Finding the strain along [11-20] under uniaxial stress that gives WMoSe2S2 (P3m1) a chosen minimum direct gap

This section looks for the strain along [11-20] under uniaxial stress at which the minimum direct gap of WMoSe2S2 (P3m1) comes to 1.457 eV (to within 0.007 eV). The calculations use PBEsol in FLEUR. The calculations use structures that had previously been relaxed with PBE+D3(BJ). Calculations can be run only at the following settings: -1, 0, +1 and +2 %.

A first calculation at +1 % yields 1.415 eV.
The result falls short of the target, but it does not tell us which way to go. A second run at +2 % gives 1.372 eV.
A straight line through the last two runs reaches the target at about 0.0 %. The nearest available setting is 0 %, which gives 1.459 eV.
This is within the tolerance of the target, and the search is complete.